The question here is which of 11 crystals of three elements reaches an effective electron mass of 0.140 mₑ, give or take 0.020 mₑ. We calculated the effective electron mass one candidate at a time, using rev-vdW-DF2 in CP2K. The structures we used were relaxed beforehand with a different method, r2SCAN+D3(BJ). For each candidate, the band gap is known from previous calculations:

\begin{tabular}{lrr}
\hline
candidate & structure & band gap (eV) \\
\hline
Mo2TeS3 & Cm & 0.682 \\
AlB7P8 & Fmm2 & 0.593 \\
AlB7N8 & Fmm2 & 3.638 \\
TiGeTe6 & C2/m & 0.319 \\
HfPtS4 & P2/m & 0.786 \\
Sn2SeS3 & P3m1 & 0.679 \\
HfSeS & P2\_1/m & 0.752 \\
AlBN2 & Pmm2 & 2.535 \\
Si2H2O3 & R-3 & 6.233 \\
Hf2Se3S & P3m1 & 0.476 \\
Ge2H2O3 & R-3 & 4.327 \\
\hline
\end{tabular}

Among crystals of three elements, earlier results show that a larger effective electron mass is mostly found where the band gap is larger. This guided our choice. First we calculated Mo2TeS3: 0.621 mₑ. The value is above the target, so we picked TiGeTe6, which has a smaller band gap (0.319 eV). Its result is 0.131 mₑ. This matches 0.140 mₑ within the tolerance, so the search is over.